**Searching crystals that contain manganese for a target Debye temperature**

For 10 crystals that contain manganese, the question is which one has a Debye temperature of 465 K, give or take 10 K. The Debye temperature of each candidate is calculated in turn with MACE-MPA-0 in MACE 0.3.16.

Earlier calculations give the mean nearest-neighbour distance for every candidate, as listed here.

\begin{tabular}{lrr}
\hline
candidate & structure & mean nearest-neighbour distance (Å) \\
\hline
Mn3Au3Sn2 & Amm2 & 2.799 \\
MnSnO3 & R3c & 2.091 \\
MnAl2Mo3 & P4mm & 2.614 \\
Mn2TeSe & P4/mmm & 2.805 \\
MnPdPtRu & Pmmm & 2.738 \\
MnPtAs & P4\_2/mmc & 2.624 \\
MnFe2Co & R-3m & 2.485 \\
Mn2CoNiSb2 & R3m & 2.536 \\
MnFe2Ni7Ru2 & Pmmm & 2.523 \\
MnCoPd6 & P4/mmm & 2.750 \\
\hline
\end{tabular}

The choice of candidates follows a pattern seen in earlier results for crystals that contain manganese: a larger mean nearest-neighbour distance mostly comes with a lower Debye temperature.

A first calculation for Mn2TeSe yields a Debye temperature of 254 K. That is too low, so a crystal with a smaller mean nearest-neighbour distance comes next: MnFe2Co, with 2.485 Å. It gives 356 K. Drawing a straight line through the last two points, the target lies near a mean nearest-neighbour distance of 2.143 Å. The closest candidate left is MnSnO3, at 2.091 Å, with a result of 484 K. Outcome of the search: no match. From the guiding rule and the results so far, the mean nearest-neighbour distance sought is between 2.091 Å and 2.485 Å. Among the candidates that remain untried, none has a value in this range. Of all the computed crystals, MnSnO3 came closest, at 484 K.